Calculations with rev-vdW-DF2 in VASP 6.6.1 are carried out on 10 crystals of space group C2/m that contain chlorine, one at a time, to find one with a density of 3.8 g/cm³, within 0.1 g/cm³.

The known values of mean atomic mass for the candidates are given below.

```
candidate	mean atomic mass (u)
CuCl2	44.8
PdCl2	59.1
Zn3Bi2S2Cl8	64.1
Mg3Bi2S2Cl8	55.9
KGaBr2Cl2	56.6
CdCoCl4	52.2
Cd3Bi2S2Cl8	73.5
Hg3Bi2S2Cl8	91.2
MnNi2Cl6	42.8
FeCuCl4	43.5
```

Earlier results for crystals of space group C2/m that contain chlorine show that those with a higher mean atomic mass mostly have a higher density. This relation is used to guide the choice of candidates. For CuCl2, the first crystal considered, the calculation gives 3.5 g/cm³. As the result is too low, a candidate with a higher mean atomic mass is taken next. For CdCoCl4 (52.2 u), the calculation gives 3.9 g/cm³. This crystal is therefore the one sought, and the search ends after two runs.